At which strain along [111] under uniaxial stress does the Poisson's ratio of AlP (zinc blende) reach 0.2698, within 0.0007? PBEsol calculations in Quantum ESPRESSO are used to find out. Runs are restricted to -1, 0, +1 and +2 %, with no intermediate settings possible.

The first run, at 0 %, gives 0.2745. The value is above the target. To see the direction of change, the next run is at -1 %, which gives 0.2784.

By a linear estimate, the target lies at about +1.2 %. The next run uses +1 %, the nearest available, and gives 0.2701. This meets the target: at +1 % the value is 0.2701, after three runs.